**Matching a target density within a set of crystals of space group I4/mmm**

Search among 11 crystals of space group I4/mmm for a density of 5.040 g/cm³, within 0.300 g/cm³. Method: r2SCAN in the unnamed plane-wave code, one candidate per run.

Known mean atomic mass for all candidates:

| candidate | mean atomic mass (u) |
|---|---|
| CaPd2Ge2 | 80 |
| Ag | 108 |
| Y | 89 |
| AlAu2 | 140 |
| Na2PdH4 | 22 |
| WSi2 | 80 |
| Y2AlN3 | 41 |
| Cl | 35 |
| AlGa2N3 | 35 |
| KCl | 37 |
| In | 115 |

For crystals of space group I4/mmm, earlier results indicate that mean atomic masses and densities mostly rise together. Candidates are chosen accordingly.

Candidate 1, Cl: density 2.549 g/cm³.

That is too low. Next comes a crystal with a higher mean atomic mass: CaPd2Ge2, at 80 u. It gives 7.043 g/cm³.

Too high. Next is Y2AlN3, with the lower mean atomic mass of 41 u, giving 5.244 g/cm³.

This is the crystal that was sought. The search ends.